This search looked for the pressure that brought the effective hole mass of GaIn3Se3S (P3m1) to 0.316 mₑ, with a tolerance of 0.010 mₑ, using PBEsol+D3 in SIESTA. The set of settings at which runs could be made was restricted to 0, 2, 4 and 8 GPa.

The first run, at 0 GPa, gave 0.110 mₑ.

The first run sat at one end of the range of settings and fell short of the target. With settings left on one side only, 4 GPa was chosen next. It gave 0.240 mₑ.

A linear estimate from the last two runs put the target at about 6.3 GPa, so the next run was made at the nearest available setting, 8 GPa. It gave 0.322 mₑ.

The result lay close enough to the target of 0.316 mₑ, so the search stopped here.

All runs were recorded in the following table in the sequence in which they were made.

\begin{tabular}{lr}
\hline
pressure (GPa) & hole mass (mₑ) \\
\hline
0 & 0.110 \\
4 & 0.240 \\
8 & 0.322 \\
\hline
\end{tabular}